Screening crystals that contain cadmium by band gap

The task is to find which of 16 crystals that contain cadmium comes to a band gap of 0.64 eV, allowing 0.07 eV. The candidates are calculated with PBE in Quantum ESPRESSO 7.5, one at a time.

For each candidate, the formation energy has been calculated before, and the values are given in the table below.

```json
[
  {"candidate": "Cd3Te2Se", "structure": "P3m1", "formation energy (eV/atom)": -0.49},
  {"candidate": "Cd4Hg3Te6Se", "structure": "R3m", "formation energy (eV/atom)": -0.33},
  {"candidate": "Li3Cd", "structure": "Cu3Au type", "formation energy (eV/atom)": -0.17},
  {"candidate": "Mg2Cd2HgSe5", "structure": "P3m1", "formation energy (eV/atom)": -0.78},
  {"candidate": "Be4CdCu", "structure": "F-43m", "formation energy (eV/atom)": 0.07},
  {"candidate": "Cd5TeSeS3", "structure": "Imm2", "formation energy (eV/atom)": -0.58},
  {"candidate": "MgCd2O3", "structure": "P3m1", "formation energy (eV/atom)": -1.49},
  {"candidate": "Zn4CdTe2S3", "structure": "R3m", "formation energy (eV/atom)": -0.60},
  {"candidate": "Zn4CdS5", "structure": "I-4m2", "formation energy (eV/atom)": -0.77},
  {"candidate": "Cd2SiGeO6", "structure": "R3", "formation energy (eV/atom)": -1.68},
  {"candidate": "Mg2ZnCdO4", "structure": "Imm2", "formation energy (eV/atom)": -1.84},
  {"candidate": "ZnCdTe2", "structure": "Pmn2_1", "formation energy (eV/atom)": -0.44},
  {"candidate": "TiCd", "structure": "P4/nmm", "formation energy (eV/atom)": -0.07},
  {"candidate": "BaCd2SeC", "structure": "P3m1", "formation energy (eV/atom)": -0.07},
  {"candidate": "MgZnCdHgSe4", "structure": "Pm", "formation energy (eV/atom)": -0.68},
  {"candidate": "MgCdGe2O6", "structure": "R3", "formation energy (eV/atom)": -1.74}
]
```

Among crystals that contain cadmium, the band gap has mostly been found to decrease as the formation energy becomes higher in earlier results, so this helped decide which candidate to try next. The first candidate is MgZnCdHgSe4, and its band gap comes out as 0.51 eV. Since the result is below the target, a crystal with a lower formation energy is chosen next. This is Mg2Cd2HgSe5, whose formation energy is -0.78 eV/atom, and it gives 0.25 eV. With Mg2Cd2HgSe5, the value moved away from the target instead of closer, which shows that the formation energy does not decide everything. The search therefore continues. Since the result is below the target, a crystal with a lower formation energy is chosen next. This is MgCd2O3, whose formation energy is -1.49 eV/atom, and it gives 0.24 eV. Against the rule of thumb, MgCd2O3 gives a value further from the target. So the formation energy is only a rough guide, and more candidates are tried. Since the result is below the target, a crystal with a lower formation energy is chosen next. This is Mg2ZnCdO4, whose formation energy is -1.84 eV/atom, and it gives 0.64 eV. This is within the tolerance of the target, so this crystal is the one that was looked for.